The aim was to identify, among 10 crystals of four elements, a crystal whose bulk modulus equals 134.47 GPa to within 5.00 GPa. Calculations at the RPBE level were run with SIESTA 5.4.2 for one candidate at a time.

The table below gives the volume per atom of each candidate, as obtained in earlier calculations.

```json
[
  {"candidate": "ZnCd2Te2S", "structure": "P3m1", "volume per atom (Å³)": 32.240},
  {"candidate": "GaInCu2O4", "structure": "P-3m1", "volume per atom (Å³)": 13.419},
  {"candidate": "ZnHgTeSe", "structure": "R3m", "volume per atom (Å³)": 31.858},
  {"candidate": "Na2TaNbO6", "structure": "P4/mmm", "volume per atom (Å³)": 12.777},
  {"candidate": "Ba2AgAuBi2", "structure": "P-3m1", "volume per atom (Å³)": 35.368},
  {"candidate": "Y2ScInN4", "structure": "P2/m", "volume per atom (Å³)": 13.868},
  {"candidate": "Zr4Co4Sb3As", "structure": "P-43m", "volume per atom (Å³)": 18.843},
  {"candidate": "Li2PbSbN", "structure": "P4/mmm", "volume per atom (Å³)": 19.363},
  {"candidate": "CdHgTeSe", "structure": "R3m", "volume per atom (Å³)": 35.000},
  {"candidate": "Cs2LiLaCl6", "structure": "Fm-3m", "volume per atom (Å³)": 33.526}
]
```

In earlier results for crystals of four elements, candidates with a larger volume per atom mostly showed a lower bulk modulus. The search is directed accordingly. The first candidate was Ba2AgAuBi2, for which a bulk modulus of 34.28 GPa was obtained. The value falls short of the target. Accordingly, Zr4Co4Sb3As, whose volume per atom is smaller at 18.843 Å³, was calculated next and yielded 134.14 GPa. This crystal meets the tolerance and is recorded as the result of the search, which required two runs.